Let's find, for Al6As5P (Pm), the biaxial strain in the (001) plane at which the density is 3.48 g/cm³, allowing 0.01 g/cm³ either way. The calculations are done with PET-OMat-S in UPET. The runs available to us cover -4.5, -3, -1.5 and 0 %, and nothing in between.

We start at 0 % and get 3.40 g/cm³. We are too low at this point. The physics helps here: stretching a crystal usually lowers its density. So we move to -1.5 %, and that gives 3.48 g/cm³. Close enough to 3.48 g/cm³, and the search ends after two runs.